## HgO2 (Pa-3): the pressure that gives a chosen mean nearest-neighbour distance

The mean nearest-neighbour distance of HgO2 (Pa-3) should reach 1.749 Å within 0.002 Å. The pressure is varied to find the point. Method: r2SCAN, program: the unnamed code. The available settings are 0, 5, 10 and 15 GPa. No others can be run.

Starting point: 5 GPa. Result: 1.759 Å. The result is too high. From physics, pressure usually brings the atoms closer together. That points to 15 GPa as the next setting. 15 GPa gives 1.737 Å. The last two points on a straight line give about 9.5 GPa for the target. The run goes to 10 GPa, the nearest option, and gives 1.748 Å. This is close enough. The search is complete after three runs.